We want to find, among 16 crystals of space group I4/mcm, one with a volume per atom of 8.3 Å³, give or take 0.6 Å³. I calculate the volume per atom with PET-OMat-S in UPET for one candidate after the other. The mean atomic mass of each candidate is already known and is listed below.

```
candidate  mean atomic mass (u)
Ca5Ge3H                      47
Y5Pt2Bi                     130
Zr5Si3                       68
Sc2Co                        50
SrSnO3                       51
Co2Cu                        60
Y5Pd2Bi                     108
Zr2Si                        70
Nb5Ge3                       85
HgPbS2                      118
Zr2Fe                        79
AgAuI2                      140
MnSn2                        97
GaInSe2                      86
Mn2C                         41
Y5Ni2Bi                      96
```

In earlier results for crystals of space group I4/mcm, the ones with a higher mean atomic mass were mostly also the ones with a larger volume per atom, and that guided the order of the search.

1. I started with Nb5Ge3, which gave 17.0 Å³.
2. That is too high, so the next candidate has a lower mean atomic mass: Mn2C, with 41 u. It gave 8.6 Å³.

That matches the target of 8.3 Å³ within the tolerance, so this is the crystal I was looking for. It took two runs to find it.